This entry determines, by LDA calculations in SIESTA, the thickness of a film with (10-10) faces at which MgSe (wurtzite) attains an electron affinity of 3.773 eV within 0.030 eV. The structures used here had been relaxed beforehand with PBEsol, not with the method of the calculations themselves. I can only run calculations at the following settings: 3.7, 7.3, 11 and 14.6 Å.

I start at 11 Å and obtain 3.836 eV.
That is too high, and one run does not show which way to go, so I make a second run at 14.6 Å. It gives 3.877 eV.
Since the last step led away from the target, the next run is at 7.3 Å, on the other side. It gives 3.767 eV.
This run settles the question. The setting 7.3 Å gives 3.767 eV.

For reference, here are all the runs described so far, in the order they were made.

<table>
<tr><th>thickness (Å)</th><th>electron affinity (eV)</th></tr>
<tr><td>11</td><td>3.836</td></tr>
<tr><td>14.6</td><td>3.877</td></tr>
<tr><td>7.3</td><td>3.767</td></tr>
</table>